## Finding the biaxial strain in the (0001) plane that gives CaCuP (P6_3/mmc) a target strain normal to the plane

We look for the biaxial strain in the (0001) plane that brings the strain normal to the plane of CaCuP (P6_3/mmc) to -0.917 %, allowing a deviation of 0.090 %. Each run uses SevenNet-0 in SevenNet. Only the settings -1, -0.5, +0.5 and +1 % are available for the runs, so the answer has to be one of these.

The first run, at -0.5 %, gives 0.427 %.

The value so far is too high. Since a crystal that is stretched in a plane usually gets thinner across it, the next setting to try is +1 %, which gives -0.904 %. The search is therefore complete after two runs, with the result within the tolerance.